## Matching a set maximum zone-centre phonon frequency without LO shift within crystals of space group I4/mmm that contain carbon

The task is to find, among 11 crystals of space group I4/mmm that contain carbon, the one with a maximum zone-centre phonon frequency without LO shift of 1888.25 cm⁻¹ within 30.00 cm⁻¹. Calculations with PBEsol in VASP 6.6.1 treat the candidates one by one.

The table below lists the mean nearest-neighbour distance for each candidate, taken from earlier calculations.

```
candidate	mean nearest-neighbour distance (Å)
MgC2	1.5675
ZrTi2C3	2.1366
LuNi2B2C	1.8339
Nb2VCN2	2.0999
Ti4CN2	2.0662
LaNi2B2C	1.8868
YAg2B2C	1.9461
Zr2TaC3	2.2527
Ti2NbCN2	2.1138
Hf4CN2	2.2236
TiRu2CN2	2.0705
```

For crystals of space group I4/mmm that contain carbon, earlier results link a larger mean nearest-neighbour distance to a lower maximum zone-centre phonon frequency without LO shift in most cases. The choice of the next candidate follows this trend.

The first result, for TiRu2CN2, is 757.23 cm⁻¹. Since the value lies below the target, the search picks MgC2, whose mean nearest-neighbour distance of 1.5675 Å is smaller. It gives 1884.39 cm⁻¹. This crystal meets the target of 1888.25 cm⁻¹, so no further candidate follows.